**Search of crystals of four elements for a set value of effective electron mass**

The aim is to find which of 11 crystals of four elements has an effective electron mass of 0.67 mₑ, to within 0.05 mₑ. The effective electron mass is calculated with mBJ in VASP, one candidate at a time. The structures used had previously been relaxed with r2SCAN.

Previous calculations give the band gap for each of the candidates. These values are set out in the table that follows.

```json
[
  {"candidate": "Mg3Zn2CdO6 (Pm)", "band gap (eV)": 2.9},
  {"candidate": "LiLaTi2O6 (I-42m)", "band gap (eV)": 3.0},
  {"candidate": "BaHf2SnO6 (P4/mmm)", "band gap (eV)": 3.9},
  {"candidate": "AlGa4InN6 (P3)", "band gap (eV)": 2.9},
  {"candidate": "BaHf2PbO6 (I4mm)", "band gap (eV)": 4.7},
  {"candidate": "Sc2AlInN4 (Pmm2)", "band gap (eV)": 2.1},
  {"candidate": "Sr2HfTiO6 (Pmm2)", "band gap (eV)": 3.2},
  {"candidate": "Li4ZrTiO6 (C2)", "band gap (eV)": 4.1},
  {"candidate": "LaMgScO4 (I4mm)", "band gap (eV)": 3.9},
  {"candidate": "LaY2Sc3O9 (Cm)", "band gap (eV)": 4.5},
  {"candidate": "Zn4Te2SeS (P3m1)", "band gap (eV)": 1.8}
]
```

Among crystals of four elements, a larger band gap has mostly gone with a larger effective electron mass in earlier results, and the choice of candidates is guided by this. First, BaHf2SnO6 is calculated, giving an effective electron mass of 0.78 mₑ. This is too high, so the next candidate has a smaller band gap: Sr2HfTiO6, with 3.2 eV. It gives 1.98 mₑ. This goes against the rule of thumb: Sr2HfTiO6 lies further from the target, showing that band gap is not the whole story. The search goes on. Since the result exceeds the target, Zn4Te2SeS is chosen next for its smaller band gap of 1.8 eV. Its value is 0.23 mₑ. A straight line through the last two results puts the target at a band gap of about 2.2 eV. Of the candidates left, Sc2AlInN4 comes closest (2.1 eV), and it gives 0.69 mₑ. The search therefore ends here, after four runs, with this crystal as the answer.